One candidate at a time, the density of states near the Fermi level of 8 crystals that contain tungsten is calculated with HSEsol in the unnamed plane-wave code until one lies within 0.005 states/eV per atom of 0.381 states/eV per atom.

For each candidate, the volume per atom is already known from earlier calculations:

| candidate | structure | volume per atom (Å³) |
|---|---|---|
| HfTaWC3 | Imm2 | 10.9 |
| Nb4WC2N3 | P-6m2 | 10.5 |
| CoW | Pmma | 12.4 |
| W6Si2Ge | P-62m | 14.5 |
| NbW2CN2 | Cm | 10.1 |
| TiW2CN2 | Cm | 9.7 |
| WMoN | Imma | 11.7 |
| TaW2CN2 | Cm | 10.2 |

Earlier results for crystals that contain tungsten show that those with a larger volume per atom mostly have a higher density of states near the Fermi level, and this guides the choice. The search opens with TaW2CN2, which gives 0.258 states/eV per atom. Too low. Next comes WMoN, whose volume per atom is larger, at 11.7 Å³, and its result is 0.384 states/eV per atom. Thus the crystal being looked for is found after two runs.